Sought: the share of Sn replaced by Zr at which the density of Si2GeSn3N8 (Pm) reaches 4.29 g/cm³, within 0.04 g/cm³. This is answered by calculations with PET-OMat-S in UPET 0.3.1. Only the settings 0, 33.3, 66.7 and 100 % can be used for runs.

First, 66.7 % is tried, giving 4.55 g/cm³. The result exceeds the target. To learn the direction, a second run is made at 33.3 %. It gives 4.79 g/cm³. The direction was wrong. A run on the other side, at 100 %, gives 4.29 g/cm³. This is close enough to the target. The search was completed in three runs.